The biaxial strain in the (11-20) plane at which the density of HgSe (P3_221) reaches 9.495 g/cm³, within 0.030 g/cm³, is determined from calculations with HSE06+D3(BJ) in the unnamed code. Only the settings -1.5, 0, +1.5 and +3 % could be sampled in the runs.

The first calculation, at 0 %, gives 9.320 g/cm³.

Because stretching a crystal usually lowers its density, and the current value is too low, the search was moved to -1.5 %. There, 9.479 g/cm³ was obtained.

The target value, 9.495 g/cm³, is thus reached within the tolerance, and the search was stopped.